Using SevenNet with SevenNet-l3i5, we looked for the biaxial strain in the (100) plane at which Si2SnO6 (C2) attains a volume per atom of 14.31 Å³, accepting results within 0.05 Å³. Runs are available at -2.4, -1.2, 0, +1.2 and +2.4 % and at no other settings.

At 0 %, the starting point, the result is 14.77 Å³.

The value so far is too high. Since stretching a crystal usually gives it more volume, the next run moved to -1.2 %, which gave 14.55 Å³.

Following a straight line through the two most recent runs, we expect the target around -2.5 %. At -2.4 %, the nearest available setting, we obtain 14.32 Å³.

This is within the tolerance of the target value, so the search ends here after three runs.